The aim is to find the share of Sc replaced by In at which Sc5AlN6 (P2/m) has a lattice parameter b of 3.122 Å within 0.006 Å, using PET-OMat-S+D3(BJ) calculations in UPET 0.3.1. Runs are available only at 0, 40, 60, 80 and 100 %.

We begin at 80 % and obtain 3.222 Å. Too high, but one run gives no direction. A second run at 60 % yields 3.203 Å.

The step helped but did not suffice. At 40 %, further along, the result is 3.156 Å. The change was in the right direction but too small. Going further, to 0 %, gives 3.121 Å. The search ends at 0 %, where the value of 3.121 Å is within tolerance.